### Picking a crystal with a given Fermi velocity from crystals of the CdI2 type

We are looking for a crystal among 10 crystals of the CdI2 type with a Fermi velocity of 3.44 ×10⁵ m/s, give or take 0.20 ×10⁵ m/s. Each candidate is calculated in turn with PBE in Quantum ESPRESSO 7.5. Earlier calculations give the volume per atom for each candidate:

| candidate | volume per atom (Å³) |
|---|---|
| CoCu2 | 11.56 |
| Ta2B | 14.64 |
| V2C | 10.89 |
| Fe2Ni | 11.56 |
| Ag2O | 14.73 |
| BaSi2 | 25.62 |
| NiTe2 | 23.24 |
| Ta2Si | 17.66 |
| Al2Si | 15.70 |
| PtBi2 | 27.79 |

In earlier results for crystals of the CdI2 type, the crystals with a higher Fermi velocity were mostly the ones with a larger volume per atom, so we use the volume per atom to guide the search.

1. We start with Fe2Ni, which gives 3.07 ×10⁵ m/s.
2. To bring the value up, we choose a crystal with a larger volume per atom, namely Ag2O (14.73 Å³). The result is 3.50 ×10⁵ m/s.

The result falls inside the tolerance, so this crystal is the one we were after.